On the biaxial strain in the (001) plane needed for a given volume per atom in In2SiGeO7 (Cm)

For In2SiGeO7 (Cm), the aim is a volume per atom of 12.151 Å³, within 0.020 Å³, and the biaxial strain in the (001) plane needed for it is sought through calculations with PBEsol in Quantum ESPRESSO. Runs could be performed at -2, -1, 0, +1 and +2 % and at no other settings.

The first run, at 0 %, gives 12.393 Å³. Here the value was too high, and stretching a crystal usually gives it more volume. The next setting chosen on that basis was -2 %, giving 12.147 Å³.

This meets the target: at -2 % the value is 12.147 Å³, after two runs in all. Between the runs, interpolation gives about -1.97 % as the point where 12.151 Å³ is reached exactly.